Calculations with PBEsol, run in the unnamed code, were set up to find the share of Ti replaced by Hf at which the density of TiO2 (P4_2/mnm) reached 9.3 g/cm³, give or take 0.3 g/cm³. Only a fixed set of settings was available for the simulations: 0, 25, 50, 75 and 100 %.

The first run, at 25 %, gave 5.7 g/cm³. The value was below the target, but one run gave no direction, so the next was made at 75 %, giving 8.2 g/cm³.

Drawing a straight line through the two latest results suggested about 97 %. The nearest setting, 100 %, gave 9.3 g/cm³. This matched 9.3 g/cm³ closely enough, and the search was complete.